The question here is at which strain along [0001] under uniaxial stress the density of GaBAs2 (R3m) reaches 5.080 g/cm³, within 0.006 g/cm³. Calculations with PET-OMat-S in UPET answer it. Keep in mind that we can only run the calculations at -1.5, 0, +1.5 and +3 %, so the answer has to be one of those settings.

Starting at 0 %, the value is 5.119 g/cm³. The current result is too high, and stretching a crystal usually lowers its density. Putting those two together, the next setting to try was +3 %. It gave 5.034 g/cm³. From the last two runs, a linear estimate gives about +1.4 %. Taking the nearest available setting, +1.5 %, the result is 5.077 g/cm³. That is within the tolerance, so the search stops here.